# Screening crystals that contain cobalt for a target longitudinal speed of sound

The question is which of 8 crystals that contain cobalt has a longitudinal speed of sound of 6.05 km/s, to within 0.05 km/s. The longitudinal speed of sound is calculated for one candidate at a time with PET-OMat-S in UPET.

Each candidate's mean atomic mass is already on hand and is given in the table below.

```
candidate,mean atomic mass (u)
NbCoB (P-62m),54.2
NbAlCo2 (P4/mmm),59.4
Co2Ag (CdI2 type),75.2
Ti4FeCo3 (Im-3m),53.0
TaCoRhRu (Pmmm),111.0
Co4NiCu5 (Cm),61.2
CoPt2IrSi4 (Pm),94.2
ZnCo (NiAs type),62.2
```

As a guide: in earlier results for crystals that contain cobalt, a higher mean atomic mass usually came with a lower longitudinal speed of sound.

Starting with Co2Ag: 4.81 km/s. As the result is below the target, the next candidate should have a lower mean atomic mass. Ti4FeCo3, at 53.0 u, comes out at 6.05 km/s. That is the one. Two runs in all.